The goal is to find the biaxial strain in the (0001) plane that gives NbVCN (P3m1) a strain normal to the plane of 1.463 %, within 0.100 %. Calculations with SCAN in VASP 6.6.1 are used for this. The calculations can only be done at -3, -1.5, +1.5 and +3 %.

The first calculation is at +1.5 %. The result is -0.642 %.
So far the result is too low. Since a crystal that is stretched in a plane usually gets thinner across it, the next setting should be -1.5 %. The run with -1.5 % gives 0.729 %.
A linear estimate from the last two runs puts the target near -3.1 %. The closest setting I can use is -3 %. The result there is 1.518 %.
This value is close enough to 1.463 %. No further runs are needed.

All runs are collected in the following table. They appear in the order in which they were done.

| strain (%) | normal strain (%) |
|---|---|
| 1.5 | -0.642 |
| -1.5 | 0.729 |
| -3 | 1.518 |